**Tuning the volume per atom of LiNb2AlO6 (Pmm2) by varying the pressure**

At which pressure does the volume per atom of LiNb2AlO6 (Pmm2) reach 10.969 Å³, within 0.040 Å³? Answered by PBEsol calculations in SIESTA. Only 0, 2, 4, 6 and 8 GPa are available as settings.

First run at 6 GPa: 10.783 Å³. Pressure lowers the volume per atom. With the value too low, this points to 2 GPa, which gives 11.162 Å³.

The last two points, joined by a straight line, give about 4.0 GPa. Closest available is 4 GPa, giving 10.966 Å³. The target of 10.969 Å³ is met within tolerance, so the search stops here.